## Finding the share of Y replaced by Al for a target volume per atom in Y3InN4 (Pmmm)

The task is to find the share of Y replaced by Al that gives Y3InN4 (Pmmm) a volume per atom of 10.3 Å³. The result may differ from the target by 0.4 Å³. Each run uses r2SCAN in VASP 6.6.1. The only settings that can be computed are 0, 33.3, 66.7 and 100 %.

The search starts at 33.3 %. The result is 12.7 Å³.

The result is above the target. A single run gives no direction. So a second run follows at 66.7 %, and it gives 11.4 Å³.

A straight line through the last two runs reaches the target at about 95 %. The nearest available setting is 100 %. It gives 9.5 Å³.

The search ends without a match. The target 10.3 Å³ falls between the results of the neighbouring settings 66.7 % and 100 %. Neither lies within the tolerance. The best of the two is 100 %, at 9.5 Å³. Interpolating linearly, the target would be reached near 86 %.

The table below lists all runs described above, in the order in which they were made.

```
share replaced (%),volume per atom (Å³)
33.3,12.7
66.7,11.4
100,9.5
```